The question was which of 8 crystals that contain zinc has a minimum direct gap of 3.243 eV, within 0.050 eV. We calculated the minimum direct gap for one candidate at a time with WC in SIESTA. The crystal structures had been relaxed with PBE before these calculations.

The candidates and their already known mean atomic masses were as follows.

| candidate | mean atomic mass (u) |
|---|---|
| MgZnCd2Se4 (I-4) | 78.80 |
| MgZn7O8 (Pm) | 38.12 |
| ZnSnPb6Te8 (P2/m) | 153.01 |
| MgZn3O4 (P3m1) | 35.56 |
| Mg2ZnO3 (Immm) | 27.00 |
| Mg2ZnCdO4 (Cm) | 36.30 |
| MgZnO2 (P3m1) | 30.42 |
| Zn4CdTeS4 (R3m) | 62.98 |

For crystals that contain zinc, earlier results indicated that the minimum direct gap is mostly smaller where the mean atomic mass is higher. The choice was guided by this.

The first candidate was ZnSnPb6Te8, and its minimum direct gap came out as 0.618 eV. Since the result was too low, we chose MgZnO2, with a lower mean atomic mass (30.42 u). Its result was 1.753 eV. Too low. The next candidate, Mg2ZnO3, had a lower mean atomic mass of 27.00 u and came out at 3.255 eV. It was within the tolerance, so this crystal was the one sought and the search stopped.